**A hunt through zinc-doped crystals for a given maximum gap near the Fermi level**

We look among 10 zinc-doped crystals for a maximum gap near the Fermi level of 3.037 eV, within 0.100 eV. The maximum gap near the Fermi level is computed for a single candidate at a time, using PBEsol in VASP 6.6.1. For each candidate, the distance to the site's neighbours comes from earlier calculations. They are listed here.

| candidate | crystal structure | defect | mean distance to neighbours (Å) |
|---|---|---|---|
| InGeSbTe4 | – | Zn-doped, sheet, cell of 28 atoms | 3.17 |
| LiMgVO4 | Cmcm | Zn-doped, cell of 28 atoms | 1.98 |
| AlBO3 | R-3c | Zn-doped, cell of 40 atoms | 1.78 |
| Al3SbAs2 | I-4m2 | Zn-doped, cell of 30 atoms | 2.47 |
| Sc2CdO4 | R3m | Zn-doped, cell of 28 atoms | 2.02 |
| Al2GaInN4 | P3m1 | Zn-doped, cell of 32 atoms | 2.02 |
| Al3AsP2 | Imm2 | Zn-doped, cell of 30 atoms | 2.39 |
| AlGaInN3 | P3m1 | Zn-doped, cell of 24 atoms | 2.04 |
| BiSbSe3 | – | Zn-doped, sheet, cell of 35 atoms | 3.16 |
| Al4Sb3As | Amm2 | Zn-doped, cell of 32 atoms | 2.58 |

Earlier results for zinc-doped crystals show a pattern. Those with a larger distance to the site's neighbours mostly have a smaller maximum gap near the Fermi level. This guides the choice of the next candidate.

First up is Zn-doped InGeSbTe4, with a maximum gap near the Fermi level of 0.331 eV. To bring the value up, we need a smaller distance to the site's neighbours. Zn-doped Al3AsP2 has 2.39 Å and gives 1.200 eV. The result is below the target. We turn to a crystal with a smaller distance to the site's neighbours: Zn-doped AlBO3, at 1.78 Å. Its result is 5.242 eV. A straight line through the last two results puts the target at a distance to the site's neighbours of about 2.11 Å. Of the crystals left, Zn-doped AlGaInN3 comes closest, at 2.04 Å. It gives 0.990 eV. A linear estimate points to a distance to the site's neighbours near 1.91 Å. The nearest remaining candidate is Zn-doped LiMgVO4, with 1.98 Å. Its result is 2.994 eV. So the search has found its crystal. It took five runs.